We look for the share of Ni replaced by Pd at which the density of FeCo2Ni5 (Pm) reaches 10.5 g/cm³, within 0.1 g/cm³, and answer this with EAM calculations in LAMMPS. At present the workflow accepts just the settings 0, 40, 60, 80 and 100 %.

The first run, at 60 %, gives 10.0 g/cm³. This is too low, and one run does not show which way to go, so we make a second run at 100 %. It gives 10.8 g/cm³. By a linear estimate, the target lies at about 85 %. The run at 80 %, the nearest available setting, gives 10.3 g/cm³. No setting meets the tolerance. The neighbouring settings 80 % and 100 % bracket 10.5 g/cm³, and 80 % comes closest with 10.3 g/cm³. Interpolating linearly between them puts the target at about 88 %.